### Search among films with (10-10) faces for a target maximum atomic spin moment

This search goes through 10 films with (10-10) faces to find a maximum atomic spin moment of 2.57 μB within 0.06 μB. The calculations use r2SCAN in VASP 6.6.1, one candidate at a time. Structure relaxation had been done separately with PBEsol.

We list the density of states near the Fermi level of the candidates in the table below. The values are taken from earlier calculations.

```
candidate,crystal structure,film,DOS within 0.2 eV of the Fermi level (states/eV per atom)
Fe5Ge3Sn2(10-10),–,"7 Å, Sn at the surface",0.7
Fe5Ge3Pb2(10-10),–,"7 Å, Pb at the surface",0.6
Fe5Si2Ge3(10-10),–,"7 Å, Si at the surface",0.5
AlCo(10-10),R-3m,4.6 Å,0.4
MnBi(10-10),NiAs type,11.0 Å,0.4
CoPdSn2(10-10),P-3m1,3.4 Å,0.6
InNi3(10-10),P6_3/mmc,13.7 Å,0.9
FeGe(10-10),–,"7 Å, Ge at the surface",0.6
Ba2TiMnSe6(10-10),–,"12 Å, Se at the surface",0.2
Ba2TiMnSe5S(10-10),–,"12 Å, S at the surface",0.2
```

For films with (10-10) faces, earlier results link the density of states near the Fermi level to the maximum atomic spin moment. Those with a higher density of states near the Fermi level mostly have a smaller maximum atomic spin moment. The search makes use of this trend.

The first candidate is Fe5Ge3Pb2(10-10), with a maximum atomic spin moment of 2.48 μB. Since the value is too low, Fe5Si2Ge3(10-10) is taken next for its lower density of states near the Fermi level of 0.5 states/eV per atom. The result is 2.59 μB. The crystal therefore meets the target. No further candidates were examined.